This search asks which of 12 crystals of three elements reaches a minimum direct gap of 7.4 eV, within 0.2 eV. The minimum direct gap is computed for a single candidate at each step, with rSCAN in GPAW 26.7.0. We took structures that had already been relaxed with PBEsol.

The table below gives the known mean atomic mass of each candidate.

```
candidate         structure  mean atomic mass (u)
VCoSi          half-Heusler                  46.0
Zn2SeS                 P3m1                  60.4
Hf3TiO8               I-42m                  59.3
NaMgF3     cubic perovskite                  20.9
CsCuBr3              C222_1                  87.2
Zr3N2O3              Cmc2_1                  43.7
Al8AsP7                  Cm                  31.7
AlGa2P3               I-4m2                  43.2
Ga2AsP               Pmn2_1                  61.3
GaInO3                  R32                  46.5
ZnAl2O4              spinel                  26.2
Al3InAs4              P-43m                  61.9
```

In earlier results for crystals of three elements, mean atomic mass and minimum direct gap mostly move in opposite directions: a higher mean atomic mass tends to mean a smaller minimum direct gap.

Our first calculation is for CsCuBr3, and it gives a minimum direct gap of 0.4 eV. With the result below the target, the next choice is NaMgF3, which has a lower mean atomic mass of 20.9 u. Its result is 7.4 eV. That matches the target of 7.4 eV, so this is the crystal we were looking for, found after two runs.